Tuning CrTe (NiAs type) to a target maximum atomic spin moment by way of the share of Te replaced by I

The question is at which share of Te replaced by I the maximum atomic spin moment of CrTe (NiAs type) comes to 3.167 μB, within 0.007 μB. It is settled by PBEsol calculations run in GPAW 26.7.0. We can run at 0, 5.56, 8.33 and 16.67 %, nothing in between.

At 16.67 % the result is 3.203 μB.

8.33 % comes next, because the first run, made at an extreme setting, gave too high a value and left settings on one side only. Result: 3.184 μB.

The last two runs give a linear estimate of about 0.9 %. Nearest available: 0 %, with 3.055 μB.

Target bracketed by 0 % and 8.33 %. Next run at 5.56 %, between them: 3.163 μB.

The search ends with this run, as the result lies within the tolerance.

Between the runs, exactly 3.167 μB corresponds to about 6.09 %.